The question here is at which strain along [0001] under uniaxial stress the transverse strain of AlN (P6_3/mmc) reaches -0.6 %, within 0.1 %. We answer it with PBE calculations in VASP. Calculations are possible at -2.4, -1.2, +1.2 and +2.4 %, and at no other settings.

We start at -1.2 % and get 0.3 %. So far the value is too high, and a crystal that is stretched in one direction usually shrinks across it. That points to +2.4 % as the next setting, and it gives -0.6 %. That is close enough to -0.6 %, and the search ends after two runs.